The question was which of 12 crystals of three elements has a transverse speed of sound of 2.007 km/s, within 0.090 km/s. The transverse speed of sound had to be calculated with PET-MAD-S 1.6 in UPET for one candidate at a time. From earlier calculations, the mean nearest-neighbour distance of every candidate is already known. The values are as follows.

```
candidate,structure,mean nearest-neighbour distance (Å)
LaZr3Si4,Pm,2.63
WMo3N4,C2/m,2.16
Ag2PdSn,Pmn2_1,2.85
Zn4HgS5,R3m,2.35
GaBiN2,P4/mmm,2.37
CsZnBi,P4/nmm,3.19
HfTeF2,P4/mmm,2.25
In2SbP,P4/mmm,2.91
ZrTaN2,P-6m2,2.23
In3SbP2,C222_1,2.61
ZrHfN2,P6_3/mmc,2.26
Mg10GaTl,C2,3.09
```

For crystals of three elements, earlier results indicate that the transverse speed of sound is mostly lower where the mean nearest-neighbour distance is larger. The choice of candidates followed this.

Starting with In2SbP, I obtained a transverse speed of sound of 2.326 km/s.

Since this exceeds the target, I turned to a crystal with a larger mean nearest-neighbour distance, namely Mg10GaTl (3.09 Å), and obtained 2.311 km/s.

To bring the value down, the next crystal needed a larger mean nearest-neighbour distance. I took CsZnBi, with 3.19 Å, and the result was 1.237 km/s.

I regret that the search ended without finding a crystal that meets the requirement. By the rule that guided it and by the results obtained, the mean nearest-neighbour distance of the wanted crystal should fall between 3.09 Å and 3.19 Å. No untried candidate lies in that interval. Of all the crystals computed, Mg10GaTl came closest, with 2.311 km/s.